This search looks for the strain along [001] under uniaxial stress that gives MnHg (CsCl type) a transverse strain of 0.50 %. The tolerance is 0.05 %. Each run uses PBEsol in Quantum ESPRESSO. The search is limited to -1, -0.5, +0.5 and +1 %. Runs cannot be made at any other setting.

The first run is at +1 %. It gives -0.50 %. The value so far is too low. It is known that a crystal that is stretched in one direction usually shrinks across it. The next setting is therefore -0.5 %. It gives 0.24 %. The last two runs define a straight line. It meets the target near -1.03 %. The run is made at -1 %, the nearest setting, and gives 0.50 %. This is within the tolerance. The search ends.